In this example we had 10 crystals of space group Pm and wanted to find one with a band gap of 1.230 eV, within 0.050 eV. We calculated the band gap with PBE0@PBE in GPAW 26.7.0, one candidate at a time. As a first step, done beforehand, the crystal structures had been relaxed with PBE+D3(BJ). We already had the mean atomic mass of all candidates, as shown in the table below.

```
candidate,mean atomic mass (u)
Al4Se3S,47
Bi4Te5Se,155
Sb4Se3SI4,105
SbAs7S12,52
WMoSe2S2,84
Sb7AsS12,66
Bi3SbTe3Se3,137
Sb8Se3S9,75
GaIn3Se4,91
Bi3SbTe5Se,147
```

Among crystals of space group Pm, a higher mean atomic mass had mostly gone together with a smaller band gap in earlier results. This pattern helped us decide which candidate to try.

1. As the first candidate we took GaIn3Se4. The result was 1.606 eV.
2. The last value was too high, so we looked for a higher mean atomic mass. With 105 u, Sb4Se3SI4 fit, and it gave 2.567 eV.
3. With Sb4Se3SI4 the value went the wrong way, even though the rule of thumb said otherwise. The mean atomic mass was clearly not the only factor. We kept searching. Since the value was too high, the next candidate needed a higher mean atomic mass. We took Bi4Te5Se (155 u), which gave 1.184 eV.

This was the crystal we had been looking for, so the search stopped here.